Finding the biaxial strain in the (0001) plane at which WMoSe4 (P-6m2) has a desired effective hole mass

The aim was to find the biaxial strain in the (0001) plane at which WMoSe4 (P-6m2) attained an effective hole mass of 0.791 mₑ within 0.004 mₑ. Calculations were performed with PBE+D3(BJ) in GPAW. Only the settings 0, +0.5, +1 and +1.5 % were available for the calculations.

A first calculation was performed at 0 % and yielded 0.875 mₑ. With the first result too high at an end of the available range, all remaining candidates lay on a single side. +0.5 % was tried next and gave 0.844 mₑ. A straight line through the last two runs reached the target at about +1.35 %. The nearest available setting, +1.5 %, gave 0.792 mₑ. This value fell within the tolerance, so the search was concluded after three runs.